Our goal here is an electron affinity of 1.67 eV for Li4I2O (single layer), within 0.01 eV. We vary the biaxial strain in its plane and calculate each setting with PBEsol in ABINIT 10.8.3. The runs are limited to 0, +0.75, +1.5 and +2.25 %, and nothing in between.

We begin with 0 %, which gives 1.57 eV. Starting at an end of the range, we get a value that is too low. That leaves one direction to search in. +1.5 % comes next and gives 1.63 eV.

The linear estimate from the last two runs puts the target at about +2.50 %. So we go to +2.25 %, the nearest setting we have, which gives 1.67 eV. We are within the tolerance now, so we can stop. In total it takes three runs.